The aim is the biaxial strain in the (001) plane that brings the density of AlGa2BN4 (P-42m) to 4.949 g/cm³ within 0.005 g/cm³. The calculations use PET-OMat-S+D3(BJ) in UPET. Calculations are available only at 0, +0.75, +1.5 and +2.25 %.

We begin at 0 %, which gives 5.024 g/cm³.
It is known that stretching a crystal usually lowers its density. As the result was too high, the search moved to +1.5 % and obtained 4.949 g/cm³.
The target of 4.949 g/cm³ is thus met within the tolerance, and the search stops here.